Among 11 crystals of three elements, we want one with a density of 4.2 g/cm³, accepting a deviation of up to 0.2 g/cm³. The candidates are run one by one with PET-OMat-S in UPET.

To guide the choice, the table gives the mean atomic mass of every candidate, which we already have.

| candidate | mean atomic mass (u) |
|---|---|
| Sc2GaBi3 (P-6m2) | 131.10 |
| CaMnO2 (C2/m) | 31.75 |
| Al4AsN3 (Amm2) | 28.11 |
| CsCu3S2 (C2/m) | 64.61 |
| MnPdO2 (R-3m) | 48.34 |
| Li2AgSn2 (I4_1/amd) | 71.83 |
| Si4GeSn (Pmma) | 50.61 |
| VCu3Se4 (P-43m) | 69.68 |
| GePb3C2 (P3m1) | 119.71 |
| AuPdSn2 (P-3m1) | 135.20 |
| Si2Pb3C3 (P3m1) | 89.23 |

Among crystals of three elements, a higher mean atomic mass has mostly gone together with a higher density in earlier results. That trend helps decide which candidate to try next.

Our first calculation was for Sc2GaBi3. Its density is 7.5 g/cm³. Too high. We therefore moved to a lower mean atomic mass and took Li2AgSn2, with 71.83 u. It yields 5.5 g/cm³. A linear estimate from the two most recent results gives a mean atomic mass of about 33.30 u. The nearest remaining crystal is CaMnO2, with 31.75 u, and it gives 4.2 g/cm³. This crystal is the one we were looking for, so the search stops here.